Search over shear strain between [001] and [110] for a wanted band gap of Ba2ZrTiO6 (P4/mmm)

Which shear strain between [001] and [110] gives Ba2ZrTiO6 (P4/mmm) a band gap of 2.067 eV within 0.006 eV? Runs with PBE in VASP answer this. Runs are possible only at 0, +1.5, +3 and +4.5 %.

First run at 0 % gives 2.177 eV.

With the value from the extreme setting too high, the search moves inward to +1.5 %, which gives 2.152 eV.

Moving further the same way, to +3 %, gives 2.113 eV.

By a straight line through the last two runs, the target lies at about +4.8 %. Run at +4.5 %, the nearest available: 2.065 eV.

That matches 2.067 eV within tolerance, and the search stops here, after four runs.